For AlPO4 (P3_221), we vary the pressure until the band gap matches 6.29 eV within 0.03 eV. All runs use PBE in GPAW 26.7.0. The available settings are limited to 0, 5, 10, 15 and 20 GPa.

The first run, at 0 GPa, gives 5.55 eV. The result at the extreme setting lies below the target, which leaves settings on a single side. Of these, 10 GPa is the next to run, and it returns 6.09 eV. A linear estimate from the last two runs places the target near 13.7 GPa. We run the closest available setting, 15 GPa, and obtain 6.20 eV. The last two runs define a straight line that meets the target at about 19.1 GPa. We therefore calculate at 20 GPa, the nearest option, which gives 6.28 eV. This lies within the tolerance of the target, and the search ends here.